For MnSi (P2_13), we want a volume per atom of 11.958 Å³ (within 0.030 Å³) and ask which biaxial strain in the (111) plane gives it. Calculations with PBE in Quantum ESPRESSO 7.5 were used to find out. The calculations could be done at 0, +1, +2 and +3 % only.

At 0 %, the result is 11.526 Å³. So far the value is too low. We know that stretching a crystal usually gives it more volume, so the next step was +1 %, which gave 11.693 Å³. A straight line through the last two runs reaches the target at about +2.6 %. The nearest setting we can use is +3 %, and it gives 12.028 Å³. Since the results at +1 % and +3 % are on either side of the target, the next run is at +2 %, in between. It gives 11.863 Å³. In the end no setting worked. The settings +2 % and +3 % are neighbours, and 11.958 Å³ falls between their results, yet both miss the tolerance. The nearest is +3 %, giving 12.028 Å³, and a linear interpolation puts the target at roughly +2.6 %.